At which thickness of a film with (111) faces does Au (bcc) have a mean nearest-neighbour distance of 2.799 Å, to within 0.004 Å? We address this with PET-OMat-S calculations in UPET. Only the settings 3.7, 8.4, 13.1 and 17.8 Å were available for the runs.

The starting point is 8.4 Å. It gives 2.771 Å. The result is below the target. With only one point, the direction is unknown. A run at 3.7 Å gives 2.726 Å. The change made things worse. We therefore go to the other side, at 13.1 Å. It gives 2.783 Å. The result moved toward the target but fell short. We continue to 17.8 Å. This gives 2.799 Å. The result is within the tolerance. No further runs are needed.